### Finding a crystal with a chosen bulk modulus among crystals of space group R3m that contain oxygen

The task is to find, among 13 crystals of space group R3m that contain oxygen, one whose bulk modulus is 192.45 GPa to within 5.00 GPa. Each candidate is calculated in turn with PBEsol in VASP.

Earlier calculations give the formation energy of each candidate, listed in the table below.

| candidate | formation energy (eV/atom) |
|---|---|
| Li2Mg2CO | -0.63 |
| K2IBrO6 | -0.92 |
| HfTiPb2O6 | -2.53 |
| VGa3O7 | -2.08 |
| Al2CO | -1.10 |
| YAsO3 | -2.48 |
| KNbO3 | -2.65 |
| BaSrTi2O6 | -3.27 |
| LuAlO3 | -3.31 |
| ZrHfPb2O6 | -2.62 |
| MgAl2O4 | -3.04 |
| InAsO3 | -1.42 |
| SnSiO3 | -1.91 |

Among crystals of space group R3m that contain oxygen, a higher formation energy mostly goes with a lower bulk modulus, according to earlier results. This helps us choose the next candidate.

We start with K2IBrO6. The calculation gives 22.37 GPa.

Since the value is too low, we look for a lower formation energy. LuAlO3, at -3.31 eV/atom, gives 191.20 GPa.

We have found the crystal we were looking for, which ends the search.